For VO2 (P4_2/mnm), we search for the share of V replaced by Ti that brings the density of states near the Fermi level to 0.301 states/eV per atom within 0.010 states/eV per atom. Each run is a PBEsol calculation in VASP. Only the settings 0, 25, 50 and 75 % can be computed, and the search is restricted to these values.

The first run, at 50 %, gives 0.337 states/eV per atom. This is too high, and one run does not tell us which way to go, so a second run is made at 0 %. It gives 0.548 states/eV per atom.

That step moved away from the target. The next run is at 75 %, on the other side, and gives 0.308 states/eV per atom. The result lies within the tolerance, which completes the search after three runs.

For reference, every run is collected in the following table in the order it was carried out.

```json
[
  {"share replaced (%)": 50, "DOS within 0.4 eV of the Fermi level (states/eV per atom)": 0.337},
  {"share replaced (%)": 0, "DOS within 0.4 eV of the Fermi level (states/eV per atom)": 0.548},
  {"share replaced (%)": 75, "DOS within 0.4 eV of the Fermi level (states/eV per atom)": 0.308}
]
```